## Finding the strain along [010] under uniaxial stress that gives Ga3InN4 (Pm) a chosen band gap

The strain along [010] under uniaxial stress is adjusted until the band gap of Ga3InN4 (Pm) lies within 0.005 eV of 0.865 eV. Each run uses PBE as implemented in VASP. Only the settings -2, -1, 0, +1 and +2 % are accessible in the calculations.

The search begins at 0 %, which gives 0.825 eV. The result lies below the target. To find the direction, a second run follows at -1 %, giving 0.796 eV. The last two runs suggest, by a linear estimate, a setting of about +1.4 %. The closest available one is +1 %. It gives 0.847 eV. A linear estimate puts the target at roughly +1.7 %. The nearest setting, +2 %, gives 0.864 eV. With this result, the target of 0.865 eV is met within the tolerance. The search is complete.